Which of 8 crystals that contain aluminium has a mean nearest-neighbour distance of 1.896 Å, within 0.030 Å? To find out, we run MS2 calculations in VASP, one candidate per run.

Already known for each candidate is its mean atomic mass, shown below.

| candidate | mean atomic mass (u) |
|---|---|
| Al2Ni (antifluorite) | 37.55 |
| NbAlO4 (P-4m2) | 30.65 |
| Ta2AlRu3 (P4/mmm) | 115.35 |
| Sc2AlBiO6 (R3) | 42.19 |
| AlN (zinc blende) | 20.49 |
| TaAlRu2 (Heusler) | 102.52 |
| YAlO3 (P3m1) | 32.78 |
| Al3Ni2Pt (P4/mmm) | 65.57 |

Here is what guides the choice: among crystals that contain aluminium, a higher mean atomic mass mostly goes with a larger mean nearest-neighbour distance, going by earlier results.

Starting with Sc2AlBiO6, we get a mean nearest-neighbour distance of 2.006 Å.

That is too high, so a crystal with a lower mean atomic mass comes next: NbAlO4, with a mean atomic mass of 30.65 u. It gives 1.914 Å.

So this is the crystal we were looking for.